We want to know the biaxial strain in the (001) plane at which Li2TiF6 (P4_2/mnm) has a density of 3.167 g/cm³, to within 0.010 g/cm³. The runs below were done with PBEsol in Quantum ESPRESSO 7.5. Calculations are available only at the following settings: -4.5, -3, -1.5 and 0 %.

A first calculation at 0 % yields 3.037 g/cm³.

The value so far is too low. Since stretching a crystal usually lowers its density, the next run moves to -1.5 %, which gives 3.104 g/cm³.

A linear estimate from the last two runs puts the target near -2.9 %. We use the closest available setting, -3 %, and get 3.170 g/cm³.

This meets the target within the tolerance. In total the search took three runs.